Among 9 crystals of space group P-3m1, the question is which has a minimum direct gap of 1.87 eV, within 0.10 eV. To answer it, candidates are calculated in turn with RPBE in GPAW. All structures were first relaxed with PBEsol. Only then were the listed properties calculated, with a different method. Before the search begins, the mean atomic mass is already available for every candidate, as shown below.

| candidate | mean atomic mass (u) |
|---|---|
| Ga2InBiO6 | 55.92 |
| AlInCu2O4 | 41.61 |
| MgB2C2 | 13.99 |
| BaZn2F6 | 42.45 |
| LaAl2BiO6 | 49.78 |
| BaCa2F6 | 36.83 |
| ScGa2InO6 | 39.52 |
| LuGa2InO6 | 52.52 |
| AlGa2InO6 | 37.72 |

Within crystals of space group P-3m1, the minimum direct gap has mostly been smaller where the mean atomic mass is higher, according to earlier results. This rule, limited to crystals of space group P-3m1, steers the choice of candidates.

First calculated is LaAl2BiO6, and the result is 2.66 eV. That is too high, so the next candidate has a higher mean atomic mass: Ga2InBiO6, with 55.92 u. It gives 1.82 eV. The search ends with this crystal, after two runs.